The band gap of 13 crystals that contain tin is to be calculated with PBE in CP2K, one candidate at a time, until one meets 2.656 eV within 0.100 eV. All structures had previously been relaxed with PBEsol, a different method from the one used for the properties.

The table below gives the known mean atomic mass of each candidate.

| candidate | mean atomic mass (u) |
|---|---|
| GeSn3O8 (Cm) | 46.40 |
| TiSnPb2O6 (I4mm) | 67.70 |
| SiSn6O8 (P6_3mc) | 57.89 |
| AgAuSn6Bi2 (C2) | 143.51 |
| Si3Ge2Sn3C4 (Cm) | 52.81 |
| SnC5N8 (I-4) | 20.77 |
| FeRu2Sn (Heusler) | 94.17 |
| Hf2SiSnO8 (Cmm2) | 52.65 |
| Ni3Sn (Pmmn) | 73.70 |
| SnSiO4 (P321) | 35.13 |
| Sr2ZrSnO6 (Amm2) | 48.12 |
| Si2SnCO8 (P3m1) | 26.24 |
| MnCu2SnS4 (I-42m) | 53.62 |

Previous results for crystals that contain tin suggest that their band gap mostly falls as the mean atomic mass rises, being smaller where the mean atomic mass is higher. This relation guided which candidates were tried.

The search starts with SnSiO4, for which the band gap is 2.310 eV. Since the result lies below the target, we turn to a crystal with a lower mean atomic mass, namely Si2SnCO8 (26.24 u), which yields 2.656 eV. This is the crystal that was sought, and the search ends here.